In this protocol the biaxial strain in the (001) plane is varied until the band gap of AlGa3O6 (Cm), calculated with PBEsol in Quantum ESPRESSO 7.5, matches 2.558 eV within 0.020 eV. Only the settings -1.6, -0.8, 0, +0.8 and +1.6 % are admissible in the runs, which means that the search proceeds over these values alone.

At 0 %, the starting point of the search, the result is 2.729 eV.

The result lies above the target. One run alone does not reveal the direction in which to move, so we try +0.8 % next and obtain 2.646 eV.

The linear estimate from the last two runs places the target at roughly +1.65 %, so the next run is made at +1.6 %, the nearest setting available. It gives 2.549 eV.

The target of 2.558 eV is thus met within the tolerance, which concludes the search.